### Setting the volume per atom of TiNbO4 (P4/mmm) by variation of strain along [001] under uniaxial stress

Target: volume per atom of TiNbO4 (P4/mmm) equal to 9.58 Å³, within 0.01 Å³. The strain along [001] under uniaxial stress needed is found from PBEsol calculations in Quantum ESPRESSO. Runs are possible only at the following settings: -0.8, 0, +0.8 and +1.6 %.

A first run at 0 % gives 9.63 Å³. Result so far: too high. It is known that stretching a crystal usually gives it more volume. Accordingly, -0.8 % was run next and gave 9.58 Å³. The result lies within the tolerance of the target, so the search was ended after two runs.